The question here is at which share of As replaced by P the density of BePbAs2 (R3m) reaches 6.121 g/cm³, within 0.050 g/cm³. We answer it with PET-OMAD-S calculations in UPET. We can run the calculation at 0, 25, 50, 75 and 100 %, and at no other setting.

Our starting point is 0 %, which gives 6.606 g/cm³.

Because the first run already sat at the end of the range and came out too high, every remaining setting lies on one side of it. We therefore continued with 50 % and obtained 6.144 g/cm³. That is close enough to the target of 6.121 g/cm³, and the search stops after two runs.